Screening of crystals that contain silicon for a given band gap

This section searches 9 crystals that contain silicon for a band gap of 5.288 eV ± 0.200 eV. Calculations use HSE06 in VASP 6.6.1, one candidate at a time. Structure relaxation was carried out with r2SCAN prior to the calculations reported here. Known values of mean atomic mass for all candidates:

| candidate | mean atomic mass (u) |
|---|---|
| Sr2SiGeO6 (Pmma) | 37.2 |
| NiSi2 (fluorite) | 38.3 |
| TiSiO4 (P2) | 23.3 |
| SiSn5N8 (Pm) | 52.4 |
| TiSi2Ge4SnO16 (Pmm2) | 32.1 |
| SiGe3 (P3m1) | 61.5 |
| HfSiO4 (I4_1/amd) | 45.1 |
| Si6Ge2Sn3C (Cm) | 56.8 |
| TiWSi4 (P4/nmm) | 57.3 |

Earlier results for crystals that contain silicon show that those with a higher mean atomic mass mostly have a smaller band gap. This guides the choice of candidates. Candidate 1: Sr2SiGeO6, result 2.778 eV. Too low. Next candidate with a lower mean atomic mass: TiSiO4 (23.3 u), result 5.253 eV. This is the crystal being searched for, and the search ends.